**Band gap of SiGe5N8 (Pm) as a function of pressure**

Target: a band gap of 2.2 eV for SiGe5N8 (Pm), to within 0.1 eV. Variable: pressure. Calculations: PBE, CP2K 2026.2. Calculations are available only at 0, 5, 10 and 20 GPa.

Run 1: 10 GPa, result 2.8 eV. The value exceeds the target. One run does not show which way to go, so the next is at 20 GPa, giving 3.0 eV. The change went against the target, so the next setting, 0 GPa, lies on the other side. It gives 2.2 eV. This meets the target within the tolerance. No further runs were made.